We search for the pressure that brings the mean nearest-neighbour distance of Ru (hcp) to 2.648 Å within 0.001 Å, using EAM in LAMMPS 22 Jul 2025. We can run calculations only at 0, 2, 4, 6 and 8 GPa.

We start at 8 GPa and obtain 2.642 Å. The current result is too low, and pressure usually brings the atoms closer together. The search therefore tries 6 GPa next and obtains 2.643 Å. The direction is right and the step too small. A run further on, at 2 GPa, yields 2.648 Å. This is close enough to 2.648 Å to meet the tolerance, so no further runs follow.